### Screening films that contain lead for a target work function

Aim: a crystal among 10 films that contain lead with a work function of 4.56 eV, within 0.09 eV. Method: LDA in GPAW, one candidate at a time. Known values of the mean nearest-neighbour distance, from earlier calculations, for each candidate:

| candidate | crystal structure | film | mean nearest-neighbour distance (Å) |
|---|---|---|---|
| TaPbSe2(11-20) | P-6m2 | 8.5 Å | 2.616 |
| Zn2Pb3S5(001) | – | 15 Å, Zn at the surface | 2.580 |
| InTl3Pb2(11-20) | – | 10 Å, In at the surface | 3.221 |
| BaPb3(0001) | R-3m | 5.7 Å | 3.268 |
| Tl3SnPb2(11-20) | – | 10 Å, Sn at the surface | 3.220 |
| Tl3CdPb2(11-20) | – | 10 Å, Cd at the surface | 3.160 |
| Na3Pb2(010) | Cmmm | 5.3 Å | 3.169 |
| Pb3SeS2(11-20) | P-3m1 | 6.3 Å | 2.856 |
| Cd2Pb3S5(001) | – | 15 Å, Cd at the surface | 2.721 |
| GePbTe2(100) | – | 12 Å, Pb at the surface | 2.933 |

In earlier results for films that contain lead, the ones with a larger mean nearest-neighbour distance have mostly shown a smaller work function. This guides which candidate I try next. For the first candidate, Zn2Pb3S5(001), the result is 5.65 eV. With the result above the target, I go to a larger mean nearest-neighbour distance and calculate GePbTe2(100) (2.933 Å). It gives 5.46 eV. Too high. The next candidate has a larger mean nearest-neighbour distance: InTl3Pb2(11-20) (3.221 Å). The result is 4.12 eV. A straight line through the last two results puts the target at a mean nearest-neighbour distance of about 3.126 Å. Among the remaining candidates, Tl3CdPb2(11-20) comes nearest (3.160 Å). It gives 4.16 eV. Outcome: no crystal found. The window for the mean nearest-neighbour distance set by the results and the search rule runs from 2.933 Å to 3.160 Å, and I have no untried candidate inside it. Closest result: Tl3CdPb2(11-20), 4.16 eV.